## Setting the lattice parameter c of Ba2LaRuO6 (P-1) by means of the pressure

At what pressure does the lattice parameter c of Ba2LaRuO6 (P-1) come to 6.0109 Å, within 0.0100 Å? Calculations with r2SCAN in VASP 6.6.1 provide the answer. I could run the calculations only at the following settings: 0, 4, 8 and 16 GPa.

The first run, at 16 GPa, gave 5.8614 Å.

The last result was too low, and because pressure usually shortens the lattice parameters, the following run used 4 GPa. It returned 6.0059 Å. This is within the tolerance, so the search ended there after two runs.